This search aimed to find the biaxial strain in the (0001) plane that brings the volume per atom of SiC (P3m1) to 10.62 Å³, within 0.03 Å³. All runs used PET-OMat-S in UPET. Only the settings -1.5, -0.75, 0, +0.75 and +1.5 % were available for the runs.

Starting at 0 %, we obtained 10.49 Å³. Because stretching a crystal usually gives it more volume and the last result was too low, the next setting followed directly: +1.5 %. Its run gave 10.78 Å³. A straight line through the last two runs reached the target at about +0.67 %. The nearest available setting was +0.75 %, which gave 10.63 Å³. This was close enough to 10.62 Å³, which ended the search after three runs.